**Search among crystals of four elements for a crystal with a set density**

It is to be found which of 13 crystals of four elements reaches a density of 4.1 g/cm³ to within 0.2 g/cm³. For this, PBE calculations in the unnamed plane-wave code are run on one candidate at a time. Known values of the mean atomic mass are available for every candidate, as listed here.

| candidate | structure | mean atomic mass (u) |
|---|---|---|
| Ta2Si4Ge5C | P3m1 | 71 |
| SrHgPCl | Pmm2 | 89 |
| TiFe2BiO6 | R3 | 46 |
| Zr3VRu3Si2 | P-62m | 76 |
| LuAgSeS | I4_1md | 98 |
| Si3Sn2Pb2C3 | R3m | 77 |
| YAl6GaO12 | P1 | 26 |
| Zn4CdSe2S3 | Cm | 63 |
| LuAuSeS | I4_1md | 121 |
| NaYZr2O6 | Fm-3m | 39 |
| Al2GaPd2Pt | Cmmm | 89 |
| In4Au6SnBi | C2/m | 164 |
| CaLiTiH6 | F-43m | 11 |

In choosing candidates, use is made of earlier results for crystals of four elements, in which a higher density was mostly found where the mean atomic mass was higher.

A first calculation was made for TiFe2BiO6, giving 6.5 g/cm³. Since the result was too high, CaLiTiH6 was chosen next for its lower mean atomic mass of 11 u. A value of 1.6 g/cm³ was obtained. According to a straight line through the last two results, a mean atomic mass of about 29 u is needed. The nearest remaining candidate, YAl6GaO12 (26 u), gave 4.0 g/cm³. The target of 4.1 g/cm³ is met by this crystal, so the search is ended here.